The question is at which biaxial strain in the (001) plane the density of Cu3Sn (Pmmn) reaches 8.96 g/cm³, within 0.01 g/cm³. Calculations with SevenNet-l3i5 in SevenNet are used to answer it. The accessible settings are limited to -2.4, -1.2, 0, +1.2 and +2.4 %.

A first run at +2.4 % gives 8.80 g/cm³. Because stretching a crystal usually lowers its density, the search can respond to a value that is too low in a definite way. It continues with 0 %. That run gives 8.91 g/cm³. A linear estimate from the last two results points to about -1.1 %. The closest setting that can be used is -1.2 %. It yields 8.96 g/cm³. This meets the target of 8.96 g/cm³ within the tolerance. Three runs were needed in total.